This section searches 11 crystals with the rock-salt structure for one with an elastic constant C12 of 25 GPa within 5 GPa. Each candidate's elastic constant C12 is calculated in turn with WC, using Quantum ESPRESSO 7.5.

Earlier calculations give the following values of volume per atom for the candidates.

```
candidate  volume per atom (Å³)
InAs                       22.7
YP                         22.0
TaC                        11.0
YSb                        28.7
LaS                        24.6
YN                         14.4
PbSe                       28.4
GeSe                       21.6
CsCl                       41.3
GaN                         9.5
KCl                        30.8
```

The choice is guided by earlier results for crystals with the rock-salt structure, in which a larger volume per atom usually accompanies a lower elastic constant C12.

A first calculation, for YSb, returns 17 GPa. The result lies below the target. The next choice, PbSe, has a smaller volume per atom of 28.4 Å³ and gives 12 GPa. The result for PbSe moved away from the target, against the rule of thumb, so the volume per atom is evidently not the only factor. The search continues. Since the result is below the target, LaS is chosen next for its smaller volume per atom of 24.6 Å³. Its result is 25 GPa. The result is within tolerance of the target, which identifies this as the crystal sought.